Target: a change in volume per atom of -1.500 %, within 0.300 %. Candidates: 12 point defects in crystals that contain nitrogen. Method: r2SCAN in the unnamed plane-wave code, one crystal per run. The distances to the site's neighbours of the candidates, known from earlier calculations, are as follows:

| candidate | crystal structure | defect | mean distance to neighbours (Å) |
|---|---|---|---|
| BaHfN2 | P4/nmm | Ti-doped, cell of 32 atoms | 2.06 |
| Zr5C3N2 | R-3m | Mo-doped, cell of 30 atoms | 2.30 |
| MgSiN2 | Pna2_1 | 6.25% Se | 2.34 |
| HfTi4N5 | R-3m | W-doped, cell of 40 atoms | 2.21 |
| HfN | rock salt | Re-doped, cell of 32 atoms | 2.27 |
| Ta4NbN5 | P-6m2 | 5% C | 2.22 |
| Ti4AlN3 | P6_3/mmc | 16.7% S | 2.46 |
| GaIn3AsN3 | Cm | 8.33% S, +1% biaxial strain in the (11-20) plane | 2.51 |
| Hf4Ti3N7 | R-3m | 14.3% P | 2.54 |
| ZrTiInN | P-6m2 | Pb-doped, cell of 32 atoms | 3.09 |
| InN | zinc blende | Ga-doped, cell of 32 atoms | 1.98 |
| TaMoCN | P3m1 | Bi-doped, cell of 32 atoms | 2.43 |

Among point defects in crystals that contain nitrogen, a larger distance to the site's neighbours has mostly gone with a larger change in volume per atom in earlier results, and this guides which candidate to try next. The calculation for Bi-doped TaMoCN, our first candidate, returns 2.390 %. That is above the target, so the next candidate should have a smaller distance to the site's neighbours: Ti-doped BaHfN2, whose distance to the site's neighbours is 2.06 Å. It gives -1.330 %. That meets the requirement, and this crystal is the one the search was after. The search took two runs.